The question for TiNbCu2 (Pmm2) is which pressure puts its volume per atom at 14.50 Å³, allowing 0.04 Å³ either way. We find out with PBE calculations in GPAW 26.7.0. Calculations were possible only at 0, 2, 4 and 8 GPa.

The search begins at 0 GPa, with a result of 14.95 Å³. The value so far is too high. Since pressure lowers the volume per atom, the next setting should lie on the side that corrects this, so we try 2 GPa, which gives 14.73 Å³.

Drawing a straight line through the last two results, we expect the target at about 4.1 GPa. The nearest setting we can use is 4 GPa. It gives 14.52 Å³. That is close enough to the target of 14.50 Å³, and the search stops after three runs.